## Finding the pressure at which MgHgTe2 (I-42d) reaches a target minimum direct gap

Calculations with r2SCAN in the unnamed plane-wave code were used to determine the pressure at which MgHgTe2 (I-42d) attains a minimum direct gap of 1.48 eV, within 0.01 eV. Only the settings 0, 1, 2 and 3 GPa are accessible in the present set of runs.

A first calculation at 0 GPa results in 1.24 eV. 2 GPa was tried next, because the first run, made at the end of the range of settings, gave a value that was too low and left candidates on one side only. It gave 1.41 eV. From a straight line through the two most recent points, the target lies at roughly 2.8 GPa. At 3 GPa, the closest setting available, we obtain 1.48 eV. The result agrees with the target of 1.48 eV within the tolerance, so the search stopped here.

A full record of the runs, kept in the order of execution, is given in the table below.

```
pressure (GPa)  minimum direct gap (eV)
0                                  1.24
2                                  1.41
3                                  1.48
```